### Identifying a crystal with a set elastic constant C44 among crystals that contain lanthanum

One at a time, 13 crystals that contain lanthanum are calculated with SevenNet-0 in SevenNet 0.13.0 until one gives an elastic constant C44 of 64.6 GPa within 4.0 GPa.

From earlier calculations, the mean nearest-neighbour distance of every candidate is already known and is given in the following table.

```
candidate  structure  mean nearest-neighbour distance (Å)
LaGdP2O8       I-4m2                                1.705
LaLuSn6       P4/mmm                                3.309
LaLuAl2O6     P4/mmm                                2.010
LaTiSeO2      P4/mmm                                2.299
LaTiAl2O6      P-3m1                                1.942
LaMnCoSi2      I-4m2                                2.501
La6ZnInC2     P4/mmm                                2.817
Cs2LiLaF6      Fm-3m                                2.434
La2ScTiO6     P4/mmm                                2.146
KLaCd2O4      P4/mmm                                2.354
LaSc2BiO6      P-3m1                                2.151
LaLuO3          P3m1                                2.283
LaMnAs        P4/nmm                                2.734
```

Among crystals that contain lanthanum, a larger mean nearest-neighbour distance has mostly gone with a lower elastic constant C44 in earlier results. The choice of candidates follows this trend.

The calculation for Cs2LiLaF6 comes first and returns 19.7 GPa. Since the value is too low, LaLuAl2O6 is tried next, having a smaller mean nearest-neighbour distance of 2.010 Å. It yields 108.6 GPa. Next comes LaLuO3, whose mean nearest-neighbour distance of 2.283 Å is closest to the linear estimate of 2.220 Å. Its result is 54.1 GPa. A smaller mean nearest-neighbour distance is needed, and LaSc2BiO6 (2.151 Å) is calculated next, returning 63.9 GPa. Since this agrees with the target of 64.6 GPa, the search ends with this crystal.